Calculations with PET-OMat-S in UPET 0.3.1 were made, one candidate at a time, to find which of 9 crystals of space group P-4m2 that contain arsenic had a Young's modulus of 147.27 GPa within 2.00 GPa.

Values of the mean nearest-neighbour distance from earlier calculations are given below for all candidates.

```
candidate	mean nearest-neighbour distance (Å)
In2SbAs	2.75
AlBAs2	2.24
Li2MnCoAs2	2.49
Al3GaSb2As2	2.57
Al3AsP2	2.41
Al3Sb2As	2.61
InBAs2	2.30
CuAsTe2	2.67
Na2FeCoAs2	2.57
```

Earlier results for crystals of space group P-4m2 that contain arsenic showed that those with a larger mean nearest-neighbour distance mostly had a lower Young's modulus. This guided the choice of candidates.

The search began with Al3Sb2As, which gave 78.35 GPa.

Being too low, the result pointed to a smaller mean nearest-neighbour distance. InBAs2 (2.30 Å) was calculated next and gave 89.88 GPa.

This was too low, so a crystal with a smaller mean nearest-neighbour distance came next: AlBAs2, whose mean nearest-neighbour distance was 2.24 Å. It gave 148.03 GPa.

The crystal sought had been found, after three runs.